Target: a mean nearest-neighbour distance of 2.089 Å for CaPd4O8 (R-3m), within 0.002 Å, reached by adjusting the biaxial strain in the (0001) plane. Method: BEEF-vdW, in VASP. We can perform runs at -3, -1.5, 0, +1.5 and +3 %, but at no other settings.

Starting at 0 %, the result is 2.098 Å. The value so far is too high. Since stretching a crystal usually moves its atoms apart, the next run moves to −1.5 %, which gives 2.090 Å. The deviation from the target is now within the tolerance. The search therefore ends after two runs.